Tuning the minimum direct gap of Si5GeN8 (Pm) by biaxial strain in the (001) plane

This search looks for the biaxial strain in the (001) plane at which Si5GeN8 (Pm) has a minimum direct gap of 3.86 eV, within 0.05 eV. Each run uses GFN1-xTB in tblite. Runs are available only at 0, +1.5, +3 and +4.5 %.

The first run, at +1.5 %, gives 3.96 eV.

The value is above the target. The direction is not yet known. A second run at +3 % gives 3.73 eV. The result for +1.5 % lies on one side of 3.86 eV, and the result for +3 % lies on the other. No setting lies between +1.5 % and +3 %. Neither result is close enough. The nearer result belongs to +1.5 % and is 3.96 eV. A linear estimate for the target setting is about +2.2 %.